Which of 13 crystals that contain tin has a minimum direct gap of 2.29 eV, within 0.10 eV? The candidates were calculated one at a time with PBE in Quantum ESPRESSO to answer this. The candidates are listed below together with their mean atomic mass, known in advance.

| candidate | mean atomic mass (u) |
|---|---|
| Hf2SiSnO8 (I-4m2) | 53 |
| Na2SnPbI6 (P4/m) | 113 |
| K2Si2Sn2O7 (P-3m1) | 37 |
| Tl2CdSnTe4 (I-42m) | 144 |
| ScTaSn2O6 (P4/mmm) | 56 |
| Mg2GeSnN4 (Pc) | 37 |
| SnPbTeS (R3m) | 121 |
| Si2Ge3Sn (Pmn2_1) | 65 |
| Ti2SnPbO6 (P4mm) | 52 |
| Mg4HfSi2SnN8 (P1) | 35 |
| Mg2GeSn2O8 (C2/m) | 37 |
| CaGaSnH (P3m1) | 57 |
| SnSiO4 (P2) | 35 |

For crystals that contain tin, previous results indicate that the minimum direct gap is mostly smaller when the mean atomic mass is higher, and the search made use of this.

For SnSiO4, the first candidate, the calculated minimum direct gap is 2.69 eV. The value is too high, which points to a crystal with a higher mean atomic mass, and Ti2SnPbO6, whose mean atomic mass is 52 u, yields 2.20 eV. This crystal meets the target within the tolerance and ends the search.